## Strain along [001] under uniaxial stress and the mean nearest-neighbour distance of YSc2InN4 (I-4m2)

The strain along [001] under uniaxial stress is varied until the calculated mean nearest-neighbour distance of YSc2InN4 (I-4m2) comes within 0.002 Å of 2.237 Å. All runs use PBEsol in Quantum ESPRESSO 7.5. Calculations can be carried out only at the following settings: -3, -2, -1 and 0 %.

A first calculation at -2 % gives a value of 2.212 Å.

At this stage the result was too low. It is known that stretching a crystal usually moves its atoms apart. Accordingly, the search moved to 0 %, where the calculated value was 2.237 Å. This result lies within the tolerance, and the search ended.